The question is which of 12 crystals of three elements reaches an elastic constant C13 of 22 GPa, within 4 GPa. I compute the candidates one by one with PET-OMAD-S in UPET. Earlier calculations provide the mean nearest-neighbour distance for each candidate, as follows.

| candidate | mean nearest-neighbour distance (Å) |
|---|---|
| LiMg2Pt (P6_3/mmc) | 2.6496 |
| Ru4Si3C (R3) | 2.1849 |
| YSc3P4 (R-3m) | 2.6564 |
| Cu2AgPt (P4/mmm) | 2.6043 |
| Hf2AsC (R-3m) | 2.4181 |
| GeSn2S3 (P-3m1) | 2.7799 |
| SrMg2Sb2 (P-3m1) | 2.9555 |
| Ga2InN3 (P3m1) | 1.9708 |
| Zr2Hf5C7 (I4/mmm) | 2.3054 |
| NbV4Si3 (I4/mcm) | 2.4418 |
| Al3P3N8 (R-3m) | 1.7509 |
| Sr6GaP5 (P6_3/mcm) | 2.7489 |

I chose candidates with this in mind: among crystals of three elements, earlier results show that the elastic constant C13 is mostly lower where the mean nearest-neighbour distance is larger. I start with GeSn2S3, whose elastic constant C13 comes out at 54 GPa. Since the value is above the target, I choose SrMg2Sb2, whose mean nearest-neighbour distance is larger at 2.9555 Å. Its result is 22 GPa. SrMg2Sb2 meets the target with 22 GPa, after two runs.